Here the task is to pick, out of 12 crystals that contain scandium, one whose formation energy is -0.774 eV/atom, within 0.080 eV/atom. Each candidate is run separately with PBE in VASP. The mean atomic mass is already known for every candidate, as listed below.

```
candidate	structure	mean atomic mass (u)
Y2Sc3N5	R-3m	38.3
Li2ScVO4	P2/m	21.7
Sc5AlIn2N8	P3m1	37.1
Ba4ScNbSe8	C2/m	94.2
ScAgSe2	P4/mmm	77.7
Sc4Fe3CoRh4	P2/m	68.2
Sc4Mn2Ni2Ge3	Cmcm	56.8
ScAl2GaSb4	Cm	82.0
Sc2TiN3	Immm	30.0
GdScSi2	Amm2	64.6
NaScNb2O6	P4/mmm	35.0
ScNbSi2	Pmc2_1	48.5
```

Earlier results for crystals that contain scandium show that those with a higher mean atomic mass mostly have a higher formation energy, which helps guide the choice. A first run on Li2ScVO4 yields -2.587 eV/atom. Too low. Moving to a higher mean atomic mass, the next candidate is Sc4Fe3CoRh4 at 68.2 u, giving -0.539 eV/atom. Based on a straight line through the previous two results, a mean atomic mass of about 62.9 u should do it. That makes GdScSi2 (64.6 u) the best choice left, and it gives -0.784 eV/atom. This one is within tolerance: GdScSi2 at -0.784 eV/atom. That makes three runs in all.